## Screening crystals of space group P3m1 that contain sulfur for a target minimum direct gap

There are 9 crystals of space group P3m1 that contain sulfur. We need one with a minimum direct gap of 0.648 eV within 0.030 eV. Each candidate is run separately with SCAN in VASP 6.6.1. All geometries come from a prior relaxation with rev-vdW-DF2.

For every candidate, the mean atomic mass is known in advance. It is given below.

| candidate | mean atomic mass (u) |
|---|---|
| ScGe2SbS5 | 52.5 |
| Sn3Se2S4 | 71.4 |
| Zr3Se2S4 | 62.2 |
| Hf3Se2S4 | 91.3 |
| WMo2Se2S4 | 73.5 |
| MgGe2SnS5 | 49.8 |
| W2SeS3 | 90.5 |
| GaGe2BiS5 | 64.9 |
| W2Se3S | 106.1 |

Earlier results on crystals of space group P3m1 that contain sulfur are used here. In that group, the minimum direct gap is mostly larger where the mean atomic mass is higher.

1. Start: W2SeS3, with a minimum direct gap of 1.416 eV.
2. Too high. We choose MgGe2SnS5, with a lower mean atomic mass of 49.8 u. It gives 0.636 eV.

This is the crystal that was looked for. The search ends after two runs.